# Tuning the volume per atom of Co2NiS4 (spinel) by biaxial strain in the (110) plane

To pin down the biaxial strain in the (110) plane at which Co2NiS4 (spinel) had a volume per atom of 13.523 Å³, within 0.030 Å³, a series of PBEsol runs was made in VASP 6.6.1. Only a fixed set of settings was available for the simulations: -3.6, -2.4, -1.2 and 0 %.

Starting at 0 %, the calculation returned 13.887 Å³. The value so far was too high. Since stretching a crystal usually gives it more volume, the next run used −1.2 %, which gave 13.698 Å³. A linear estimate from the last two runs put the target near −2.3 %, so the run was made at −2.4 %, the closest setting available. It gave 13.514 Å³. With that, the target of 13.523 Å³ was met, and the search stopped.